Lattice parameter a of MgTiO3 (R-3) as a function of pressure

The question is: what pressure brings the lattice parameter a of MgTiO3 (R-3) to 5.027 Å, to within 0.003 Å? The calculations use PBEsol in VASP. Runs can be done at 0, 3, 6 and 9 GPa, and at no other setting.

Starting at 0 GPa, the calculation gives 5.050 Å. At this point the result is too high. It is known that pressure usually shortens the lattice parameters. Applying this, the next setting is 3 GPa, and the run gives 5.027 Å. The result meets the target of 5.027 Å within the tolerance. The search stops here.